The question is which of 10 crystals of space group I-42m that contain tellurium has a density of 6.5 g/cm³, within 0.1 g/cm³. I calculated the density for one candidate at a time, with MACE-MPA-0 in MACE.

Each candidate's mean atomic mass is already available. I list them below.

\begin{tabular}{lr}
\hline
candidate & mean atomic mass (u) \\
\hline
Cd4Te3Se & 114 \\
ZnCu2SiTe4 & 91 \\
Tl2CdGeTe4 & 138 \\
Mg4TeSe2S & 52 \\
Mg4Te3Se & 70 \\
Mn2InAgTe4 & 105 \\
GaAgHg2Te4 & 136 \\
Zn4Te3Se & 90 \\
Cu2HgSiTe4 & 108 \\
Al2CuAgTe4 & 92 \\
\hline
\end{tabular}

Earlier results for crystals of space group I-42m that contain tellurium show that those with a higher mean atomic mass mostly have a higher density. I used that to choose among the candidates.

The search began with ZnCu2SiTe4. That gives 5.5 g/cm³. The result is below the target. I moved to a crystal with a higher mean atomic mass, Cu2HgSiTe4 with 108 u. It comes out at 6.2 g/cm³. The linear estimate from the last two results points to a mean atomic mass near 115 u. The closest remaining candidate is Cd4Te3Se, with 114 u. Its result is 5.4 g/cm³. Cd4Te3Se took the result further from the target. That shows the mean atomic mass is only a rough guide. Since the result is too low, Tl2CdGeTe4 is chosen next for its higher mean atomic mass of 138 u. It yields 6.8 g/cm³. A straight line through the last two points suggests a mean atomic mass of about 133 u. So I took GaAgHg2Te4, at 136 u, the closest remaining match. That gives 6.5 g/cm³. That matches the target of 6.5 g/cm³. The search ends with this crystal, after five runs.